The aim was to find which of 13 films that contain bismuth has a work function of 3.553 eV, within 0.040 eV. Candidates were calculated one after another using PBEsol in GPAW. The table below lists the mean nearest-neighbour distance of each candidate, taken from earlier calculations.

\begin{tabular}{lrrr}
\hline
candidate & crystal structure & film & mean nearest-neighbour distance (Å) \\
\hline
PtBi2(100) & I4/mmm & 5.1 Å & 2.85 \\
GePbBi2(001) & – & 13 Å, Ge at the surface & 2.93 \\
Sr2Sn3Bi3(111) & – & 12 Å, Sn at the surface & 3.30 \\
GaCu2Bi(11-20) & P-6m2 & 4.1 Å & 2.44 \\
LiBi(110) & P4/mmm & 16.5 Å & 3.07 \\
Ni2BiAs(11-20) & P-6m2 & 3.8 Å & 2.36 \\
CuAuBi(100) & P4/nmm & 10.5 Å & 2.69 \\
BiSb(11-20) & – & 9 Å, Sb at the surface & 2.90 \\
SnBi(11-20) & – & 9 Å, Sn at the surface & 3.05 \\
CaLaBi4(001) & – & 9 Å, La at the surface & 3.13 \\
Na3Ag2Bi5(110) & – & 12 Å, Ag at the surface & 3.12 \\
AuBiTe4(100) & P2/m & 11.7 Å & 2.79 \\
PbBi(001) & – & 13 Å, Pb at the surface & 3.12 \\
\hline
\end{tabular}

The search is guided by a trend seen in earlier results for films that contain bismuth. In these, a larger mean nearest-neighbour distance is mostly accompanied by a smaller work function. For the first candidate, PtBi2(100), the work function came out as 4.086 eV. The last result exceeded the target. We therefore moved to a larger mean nearest-neighbour distance and calculated CaLaBi4(001) (3.13 Å), obtaining 3.550 eV. The search ended with CaLaBi4(001), which gave 3.550 eV and met the target of 3.553 eV.